Question for this entry: at which biaxial strain in the (001) plane does the minimum direct gap of BaTiO3 (Amm2) come to 2.799 eV (within 0.008 eV)? I answer it with r2SCAN runs in GPAW 26.7.0. All geometries come from an earlier relaxation with PBEsol. Runs are possible at -2.4, -1.6, -0.8 and 0 % and at no other setting.

Starting at 0 %, I get 2.949 eV.

My starting point was already at the end of the range, and the result there was too high. That leaves only one direction to go, so the next run was −1.6 %, which gave 2.843 eV.

The linear estimate from the last two runs is about −2.26 %. I used −2.4 %, the closest setting, and got 2.794 eV.

That matches 2.799 eV within tolerance. Done.

Here are all the runs described above, in the order I made them.

```
strain (%)  minimum direct gap (eV)
0                             2.949
−1.6                          2.843
−2.4                          2.794
```